# Search over share of Sn replaced by Ge for a target band gap in SnPbP2 (P3m1)

Goal: find the share of Sn replaced by Ge at which the band gap of SnPbP2 (P3m1) reaches 0.857 eV, within 0.010 eV. Calculations with r2SCAN in VASP are used to answer this. Before these calculations, all crystal structures had been relaxed with r2SCAN+D3(BJ). Available settings for the runs: 0, 33.3, 66.7 and 100 %, and no others.

A first run is made at 66.7 % and gives 0.624 eV. The value lies below the target. Since one run cannot tell which direction helps, a second is made at 33.3 %, with 0.817 eV. That step went the right way but not far enough, so the next run goes further, to 0 %. It gives 0.853 eV. That is within tolerance, so the search stops here.